**Searching crystals that contain sulfur for a given volume per atom**

This search looks for a crystal with a volume per atom of 24.40 Å³, within 0.50 Å³, among 13 crystals that contain sulfur. The volume per atom is calculated with PBEsol in GPAW 26.7.0, one candidate at a time. The following table lists the mean atomic mass of the candidates, which is already known.

<table>
<tr><th>candidate</th><th>mean atomic mass (u)</th></tr>
<tr><td>Ga2Cu2Te3S (C2)</td><td>85.17</td></tr>
<tr><td>GeBi2Te2S2 (I-4m2)</td><td>115.70</td></tr>
<tr><td>Zn2CdS3 (Cmc2_1)</td><td>56.56</td></tr>
<tr><td>Au2HgSnSe3S (Cm)</td><td>122.78</td></tr>
<tr><td>CdS (NiAs type)</td><td>72.23</td></tr>
<tr><td>NaLiS (P6_3/mmc)</td><td>20.66</td></tr>
<tr><td>Na6AsPSe4S4 (P1)</td><td>43.00</td></tr>
<tr><td>Hg2TeS (P3m1)</td><td>140.21</td></tr>
<tr><td>ZrSeSN2 (I-4m2)</td><td>46.05</td></tr>
<tr><td>KCSN (Pbcm)</td><td>24.29</td></tr>
<tr><td>KLuS2 (R-3m)</td><td>69.55</td></tr>
<tr><td>Cr2FeS4 (spinel)</td><td>41.15</td></tr>
<tr><td>Nb4BCS2 (P-3m1)</td><td>57.32</td></tr>
</table>

Earlier results for crystals that contain sulfur show that those with a higher mean atomic mass mostly have a larger volume per atom. This guides the choice of candidates.

Candidate one is ZrSeSN2. It yields 15.56 Å³. The value is too low. GeBi2Te2S2 is calculated next, because its mean atomic mass of 115.70 u is higher. The result is 27.11 Å³. A straight line through the last two results puts the target at a mean atomic mass of about 99.36 u. Among the remaining candidates, Ga2Cu2Te3S comes nearest, at 85.17 u. It gives 24.51 Å³. The sought crystal has been found. No further candidates are checked.